Searching point defects in crystals that contain nitrogen for a target change in volume per atom

This section searches 16 point defects in crystals that contain nitrogen for one whose change in volume per atom is 1.36 %, within 0.20 %. Each candidate is calculated in turn with CHGNet 0.3.0 in the chgnet package. Earlier calculations give the following distance to the site's neighbours for each of the candidates.

```
candidate     crystal structure                                                              defect  mean distance to neighbours (Å)
Ga3AlN4                      Pm                                                               25% C                            1.975
Si3Ge2SnN8                   Pm                                          In-doped, cell of 28 atoms                            2.098
YSc2N3                     Immm                                                             16.7% C                            2.386
Fe8CN                     Fm-3m                                                            6.25% Ni                            1.885
Ti4C3N                    Pm-3m                                           F-doped, cell of 32 atoms                            2.310
AlIn3P3N                   Amm2                                                              25% Ge                            2.375
Al5In3N8                     Pm                                          Ge-doped, cell of 32 atoms                            1.927
YAl2InN4                   P3m1  Ti-doped, +3% biaxial strain in the (0001) plane, cell of 32 atoms                            2.037
GaAl3N4                   P-43m                                                             6.25% C                            1.950
Hf3TiN4                    R-3m                                                               25% C                            2.276
MoN                    P6_3/mmc                                                               25% W                            2.200
LiGe2N3                  Cmc2_1                                          Al-doped, cell of 36 atoms                            1.886
Mg4Si2GeSnN8                 P1                                          Sb-doped, cell of 32 atoms                            2.020
Ge3Sn3N8                   R-3m                                          Cr-doped, cell of 28 atoms                            1.936
CaGaN                    P4/nmm                                                              25% Zn                            1.902
InBPN                      P3m1                                                            11.1% Sn                            2.401
```

For point defects in crystals that contain nitrogen, earlier results indicate that the distance to the site's neighbours and the change in volume per atom tend to rise together: a larger distance to the site's neighbours mostly means a larger change in volume per atom. The choice of candidates follows this.

The first candidate is Ga3AlN4 with 25% C, and its change in volume per atom comes out as 4.12 %.

The result lies above the target. The next candidate therefore has a smaller distance to the site's neighbours: Fe8CN with 6.25% Ni, at 1.885 Å, which gives −0.94 %.

A straight line through the last two results puts the target at a distance to the site's neighbours of about 1.926 Å. Of the candidates left, Ge-doped Al5In3N8 comes nearest (1.927 Å), and it gives −2.10 %.

For Ge-doped Al5In3N8, the value moved away from the target. The distance to the site's neighbours is evidently not the only factor, and the search continues. With the value too low, a candidate with a larger distance to the site's neighbours follows. GaAl3N4 with 6.25% C, whose distance to the site's neighbours is 1.950 Å, gives 1.30 %.

This matches the target of 1.36 %, so the search stops with this crystal.